We now use VASP 6.6.1 and PBEsol to find out at what biaxial strain in the (001) plane the volume per atom of LuCu5 (F-43m) comes to 13.381 Å³, allowing a tolerance of 0.020 Å³. Each calculation has to use one of the settings listed here: -2, -1, 0, +1 and +2 %.

The first run, at +1 %, gives 13.602 Å³.
With the value currently too high, we can use the fact that stretching a crystal usually gives it more volume. This points us to −1 %, which gives 13.385 Å³.
The result is close enough to the target value of 13.381 Å³, so no further runs are needed.